**Choosing the share of Sc replaced by Ti for a set density of states near the Fermi level in ScRu (CsCl type)**

Wanted is the share of Sc replaced by Ti at which the density of states near the Fermi level of ScRu (CsCl type) comes to 0.836 states/eV per atom, give or take 0.030 states/eV per atom. The answer comes from calculations with PBE in FLEUR. The crystal structures used here were relaxed beforehand with PBEsol. Runs are possible only at 0, 50, 75 and 100 %.

A first calculation at 100 % yields 0.288 states/eV per atom. The first run used an end setting. Its result is too low. So the remaining candidates all lie on one side. The run at 75 % comes next. It yields 0.329 states/eV per atom. That moved toward the target but stopped short. A run further on, at 0 %, gives 0.832 states/eV per atom. The result is close enough to the target. No further runs are needed.

The following table gives all runs in sequence.

```
share replaced (%),DOS within 0.4 eV of the Fermi level (states/eV per atom)
100,0.288
75,0.329
0,0.832
```